At which pressure does the lattice parameter b of CaMgCuO3 (Imm2) equal 3.72 Å, within 0.01 Å? The question is answered by MACE-MPA-0 calculations in MACE 0.3.16. Results may be obtained at 0, 4, 8 and 12 GPa, but not at intermediate or other settings.

The search begins at 4 GPa, where the result is 3.75 Å.

At this stage the result was too high. It is known that pressure usually shortens the lattice parameters. Accordingly, the search moved to 8 GPa, where the calculated value was 3.72 Å. This result lies within the tolerance, and the search ended.